### Searching crystals of space group Cm for a wanted minimum direct gap

The task was to find a crystal with a minimum direct gap of 2.39 eV, within 0.10 eV, among 15 crystals of space group Cm. Calculations used RPBE in GPAW, one crystal after another. We did not relax the structures here. That had been done earlier with r2SCAN.

Each candidate came with a known mean atomic mass, shown below.

\begin{tabular}{lr}
\hline
candidate & mean atomic mass (u) \\
\hline
MgZnHgTe3 & 112.18 \\
ZnBeHgTe3 & 109.63 \\
AlIn5P6 & 65.58 \\
AlGaO3 & 28.94 \\
Zn2Cd3HgS6 & 71.75 \\
AlInO3 & 37.96 \\
AlGaIn4As6 & 83.79 \\
ZnCdHgTe3 & 126.86 \\
YAlO3 & 32.78 \\
YScAlInN4 & 41.46 \\
LuAlO3 & 49.99 \\
ZrHf2TiO8 & 52.01 \\
Cd4Te3Se & 113.93 \\
ScAlO3 & 23.99 \\
ZnHgSnTe3 & 127.91 \\
\hline
\end{tabular}

The choice followed earlier results for crystals of space group Cm. In these, the minimum direct gap was mostly smaller where the mean atomic mass was higher.

1. The search began with MgZnHgTe3, which gave 0.98 eV.
2. Too low. The next candidate needed a lower mean atomic mass. AlIn5P6 had 65.58 u and gave 1.07 eV.
3. The value fell short, so we moved to a lower mean atomic mass. ScAlO3, at 23.99 u, gave 3.09 eV.
4. We drew a straight line through the last two results. It reached the target at a mean atomic mass of about 38.40 u. The closest remaining candidate was AlInO3 (37.96 u). It gave 1.97 eV.
5. The linear estimate gave a mean atomic mass of about 32.72 u. YAlO3, at 32.78 u, was the nearest candidate left. Its result was 2.40 eV.

This crystal met the target of 2.39 eV. The search ended.